Using SevenNet-0 in SevenNet 0.13.0, we search for the share of Si replaced by Ru at which the lattice parameter b of Si2N2O (Cmc2_1) equals 5.5565 Å, give or take 0.0030 Å. Calculations are available only at 0, 6.25, 12.5 and 25 %, so the answer has to be one of these settings.

We begin at 6.25 % and obtain 5.5750 Å.

The result lies above the target, and the direction is not yet known, so we add a run at 25 %. It gives 5.6208 Å.

The step was in the wrong direction. Turning back, we try 0 %, which gives 5.5571 Å.

With 5.5571 Å at 0 %, the target of 5.5565 Å is met, after three runs.